At what pressure does the minimum direct gap of Zr2HfTiO8 (Cm) reach 3.065 eV, within 0.008 eV? Calculations with PBE in VASP were used to find out. Calculations are available only at the following settings: 0, 4, 8 and 12 GPa.

A first calculation at 0 GPa yields 3.010 eV. The first run sat at one end of the available settings and its value came out too low. That leaves only the settings on one side, so the next run uses 8 GPa, which gives 3.120 eV. From the last two runs, a linear estimate places the target at about 4.0 GPa. At 4 GPa, the closest available setting, the result is 3.069 eV. That meets the target within the tolerance, which ends the search after three runs.